## Finding the pressure that gives TiNbSiGe (Pmmm) the wanted Fermi velocity

For TiNbSiGe (Pmmm), I'm looking for the pressure that gives a Fermi velocity of 4.78 ×10⁵ m/s ± 0.01 ×10⁵ m/s, using PBEsol in VASP. For this check, the available settings are 0, 2.5, 5 and 10 GPa, so the answer has to come from one of those.

First run at 0 GPa: 4.64 ×10⁵ m/s. The value from the first run is too low, and that run used the end setting of the range. So the only settings worth trying are on the opposite side. With 5 GPa the result is 4.70 ×10⁵ m/s.

A straight line through the last two runs reaches the target at about 11.7 GPa. The nearest available setting is 10 GPa, which gives 4.78 ×10⁵ m/s. That is within the tolerance, so the search stops here.